# Dependence of the minimum direct gap of Mg3AsP (Pmm2) on biaxial strain in the (001) plane

The biaxial strain in the (001) plane at which Mg3AsP (Pmm2) attains a minimum direct gap of 0.94 eV, within 0.01 eV, is sought through calculations with PBEsol in VASP. The runs are restricted to 0, +1, +2 and +3 %.

Initially, at 0 %, the value is 1.19 eV. Since the result at the extreme setting was already too high, the search continues on the one remaining side with +2 %, which gives 1.02 eV. By a straight line through the two latest runs, the target lies at about +2.9 %, so +3 % is next, giving 0.94 eV. This is within the tolerance of the target, and the search ends.

All runs are summarized below in the order in which they were carried out.

```json
[
  {"strain (%)": 0, "minimum direct gap (eV)": 1.19},
  {"strain (%)": 2, "minimum direct gap (eV)": 1.02},
  {"strain (%)": 3, "minimum direct gap (eV)": 0.94}
]
```